Maximum zone-centre phonon frequency without LO shift of SiGe7 (Amm2) as a function of shear strain between [001] and [100], and where it meets the target

For SiGe7 (Amm2), the aim is to find the shear strain between [001] and [100] at which the maximum zone-centre phonon frequency without LO shift becomes 398.9 cm⁻¹, within 0.5 cm⁻¹. This was done with r2SCAN, using GPAW 26.7.0. Keep in mind that we can run it at 0, +2.25, +4.5 and +6.75 %, and at no other setting.

At +4.5 %, the first calculation gave 400.4 cm⁻¹. That is too high, and from one run alone it isn't clear which way to go, so the second run was at +6.75 %. It gave 404.0 cm⁻¹. That went the wrong way. The next setting was +2.25 %, on the other side, and it gave 398.6 cm⁻¹. This result is close enough to 398.9 cm⁻¹, so no further runs are needed. The search took three runs in total. Interpolating between the runs, exactly 398.9 cm⁻¹ would be reached at about +2.62 %.

The table below lists every run from the steps above, in the order they were done.

```
strain (%)  max. phonon at Γ, no LO shift (cm⁻¹)
4.5                                        400.4
6.75                                       404.0
2.25                                       398.6
```